The question addressed here is which of 11 crystals of three elements has an effective electron mass of 0.771 mₑ, within 0.030 mₑ. The effective electron mass is calculated with PBE in ABINIT, one candidate at a time.

Values of the band gap, known from earlier calculations, are tabulated below for all candidates.

\begin{tabular}{lrr}
\hline
candidate & structure & band gap (eV) \\
\hline
Al5GaN6 & P31m & 3.635 \\
CsPbI3 & cubic perovskite & 1.481 \\
Y5GaN6 & P3m1 & 0.884 \\
LiAsF6 & R-3 & 5.037 \\
BaZrO3 & cubic perovskite & 3.131 \\
Cs2SnBr6 & Fm-3m & 1.393 \\
Si2P2O & Cmc2\_1 & 1.494 \\
ScAl3N4 & P3m1 & 3.031 \\
AlGa5As6 & C222 & 0.342 \\
SiGeO4 & C222\_1 & 4.254 \\
ZrHf3O8 & C222 & 4.279 \\
\hline
\end{tabular}

Within crystals of three elements, earlier results show a larger effective electron mass mostly accompanying a larger band gap, which guides the selection.

For SiGeO4, the first candidate, the calculated effective electron mass is 0.548 mₑ. As the value falls short of the target, the next candidate is chosen with a larger band gap. This is LiAsF6 (5.037 eV), which yields 1.262 mₑ. A straight line through the last two results puts the target at a band gap of about 4.499 eV. Of those left, ZrHf3O8 comes nearest (4.279 eV), and it gives 0.656 mₑ. The search ends here without a match. Taken together with the guiding rule, the results so far place the band gap of the wanted crystal between 4.279 eV and 5.037 eV, yet none of the untried candidates falls in this interval. The closest result, obtained after three runs, was that of ZrHf3O8, at 0.656 mₑ.